Our question concerns Zr2Ni (I4/mcm): which biaxial strain in the (001) plane yields a density of states near the Fermi level of 1.214 states/eV per atom within 0.006 states/eV per atom? We proceed by running PBE calculations in Quantum ESPRESSO 7.5. Since calculations could be done at 0, +1, +2 and +3 % only, the question must be answered among these values.

Starting at +1 %, we find 1.123 states/eV per atom. Too low so far. Since one run alone does not show which way to go, a second one follows at +2 %, yielding 1.165 states/eV per atom. Fitting a straight line to the last two runs puts the target at about +3.2 %. We take +3 %, as close as we can get, and find 1.211 states/eV per atom. We have thus reached 1.214 states/eV per atom within the tolerance, and the search finishes here.

The runs described above are listed below in the order in which they were carried out.

```
strain (%)  DOS within 0.2 eV of the Fermi level (states/eV per atom)
1                                                               1.123
2                                                               1.165
3                                                               1.211
```